The aim was to find the share of Rb replaced by K at which the density of RbTaO3 (C2/m) reached 6.320 g/cm³, within 0.030 g/cm³. This was determined by calculations with PBEsol in VASP 6.6.1. Runs were possible only at the following settings: 0, 25, 50, 75 and 100 %.

The initial setting was 25 %, for which 6.157 g/cm³ was obtained.

This was lower than the target. A single result did not show in which direction to move, so the calculation was repeated at 50 %, which gave 6.018 g/cm³.

Reversing the direction, the next run was made at 0 %, where the value was 6.311 g/cm³.

This met the target of 6.320 g/cm³ within the tolerance, and no further runs were made.